From a set of 10 crystals of space group P-43m, a crystal with a bulk modulus of 49 GPa, within 2 GPa, is to be found. For this, SevenNet-0 calculations in SevenNet 0.13.0 are carried out on one candidate after another. Earlier calculations provide the mean nearest-neighbour distance for every candidate. These values are given in the following table.

| candidate | mean nearest-neighbour distance (Å) |
|---|---|
| Si5Ge3 | 2.39 |
| GaB3P4 | 2.04 |
| Cd4Se3S | 2.63 |
| Cd4SeS3 | 2.59 |
| In4Bi3As | 2.83 |
| Cu4ICl3 | 2.40 |
| BaNa3LuSe4 | 2.88 |
| Ga4PN3 | 2.06 |
| NaLiZn3Te4 | 2.73 |
| GaIn3Sb4 | 2.78 |

The choice of the next candidate is guided by earlier results for crystals of space group P-43m, in which a larger mean nearest-neighbour distance is mostly accompanied by a lower bulk modulus.

The first candidate is BaNa3LuSe4, with a calculated bulk modulus of 24 GPa. As the value is too low, a candidate with a smaller mean nearest-neighbour distance is selected, namely Cd4SeS3, with 2.59 Å. Its result is 48 GPa. The result matches the target of 49 GPa within the tolerance, so this crystal is the one sought, found after two runs.